We have 13 films that contain silicon and want one whose ionisation energy is 5.92 eV, give or take 0.10 eV. We calculate the ionisation energy for one candidate after another with HSE06@PBE in GPAW 26.7.0. We don't relax the structures in these runs. That step uses PBEsol, a different method, and happens first.

We know the band gap of every candidate from earlier calculations. The table shows them.

```
candidate	crystal structure	film	band gap (eV)
Mg2Si(110)	antifluorite	11.2 Å	0.74
HfSiC2(11-20)	P6_3mc	8.4 Å	1.26
Si2Te3O10(001)	–	9 Å, Si at the surface	4.93
Si5Ge(11-20)	P3m1	7.7 Å, H-capped	1.85
Si2Ge2Br(010)	–	13 Å, H-capped, Br at the surface	0.88
SrSiN2(010)	P2_1/c	7.3 Å	2.97
Si6Sb2N4O3(010)	–	8 Å, Sb at the surface	2.18
Si2Ge(010)	Imma	5.8 Å, H-capped	2.01
MgSiN2(11-20)	P3m1	6.2 Å	3.18
Y2Si2O7(010)	P2_1/c	10.8 Å	5.90
Si2Ge3Sn(010)	Imm2	12.1 Å, H-capped	1.17
SiGeO4(001)	C2	12.7 Å	4.78
ZrSiO4(110)	F-43m	11.7 Å	2.97
```

We lean on a trend from earlier results. In films that contain silicon, the ones with a larger band gap mostly show a higher ionisation energy, and that tells us where to look.

Our first calculation, for Si2Ge(010), gives an ionisation energy of 4.90 eV. Too low. We move to a larger band gap and take SrSiN2(010), whose band gap is 2.97 eV. It gives 4.36 eV. The result for SrSiN2(010) moves away from the target, against the rule of thumb, so band gap is not all that matters. We keep searching. Since we're below the target, we try SiGeO4(001), with its larger band gap of 4.78 eV. It gives 9.62 eV. If we draw a straight line through the last two points, the target sits near a band gap of 3.51 eV. The closest remaining candidate is MgSiN2(11-20), at 3.18 eV, and it gives 5.86 eV. Here we find it: this is the crystal we are after.